Here we search among 15 films with (010) faces for a crystal with an ionisation energy of 6.965 eV, give or take 0.200 eV. Each candidate is calculated separately with PBEsol in SIESTA 5.4.2. The geometry of each crystal was taken from a previous relaxation, which used PBE as its method.

Earlier calculations have already provided the band gap for every candidate, as shown in the table below.

| candidate | crystal structure | film | band gap (eV) |
|---|---|---|---|
| Lu2YN3(010) | Immm | 4.8 Å | 0.388 |
| Si2GeN4(010) | P2_1/m | 7.5 Å | 0.863 |
| YSc2N3(010) | Immm | 4.7 Å | 0.431 |
| ScInN2(010) | C2/m | 6.5 Å | 0.380 |
| Li2ZrO3(010) | C2/c | 13.6 Å | 2.789 |
| Ge2TeS(010) | Cm | 4.0 Å | 1.008 |
| YTaO4(010) | C2/c | 16.6 Å | 3.449 |
| Sr2ZnWO6(010) | P2_1/c | 5.7 Å | 2.990 |
| Sc2TiSiO7(010) | Cm | 4.4 Å | 3.079 |
| SiGeSn(010) | Cm | 8.4 Å, H-capped | 1.198 |
| Si6GeC(010) | Cm | 3.7 Å | 0.651 |
| CaF2(010) | Pnma | 5.5 Å | 7.040 |
| Ag2GeS3(010) | Cmc2_1 | 3.5 Å | 1.674 |
| ZrTiO4(010) | P2_12_12 | 5.1 Å | 2.871 |
| Sc2TaNbO8(010) | Cmmm | 10.4 Å | 1.841 |

For films with (010) faces, earlier results suggest that a larger band gap usually goes together with a higher ionisation energy. This gives us a useful hint about which candidate to try next. A first calculation for ZrTiO4(010) gives 6.587 eV. The result is too low. Following our rule, we turn to Sc2TiSiO7(010), which has a larger band gap of 3.079 eV, and obtain 5.137 eV. For Sc2TiSiO7(010) the rule of thumb fails, since the value moved away from the target. We keep in mind that the band gap is not all that counts and continue. Since the result is too low, the next candidate should have a larger band gap. YTaO4(010), at 3.449 eV, gives 6.972 eV. This crystal therefore meets the target of 6.965 eV within the tolerance, and the search stops after three runs.